This search looks for the pressure that gives HfTaNb2N4 (P2/m) a lattice parameter a of 5.365 Å. The tolerance is 0.003 Å. Each run uses PBEsol in SIESTA 5.4.2. Only 0, 2.5, 5, 7.5 and 10 GPa can be used. Other settings are not available for runs.

At 0 GPa, the first calculation gives 5.403 Å. So far the result is too high. Since pressure usually shortens the lattice parameters, the search moves to 2.5 GPa. That run gives 5.390 Å. The last two runs define a straight line. It meets the target near 7.3 GPa. The run is made at 7.5 GPa, the nearest setting, and gives 5.364 Å. This is within the tolerance. The search ends.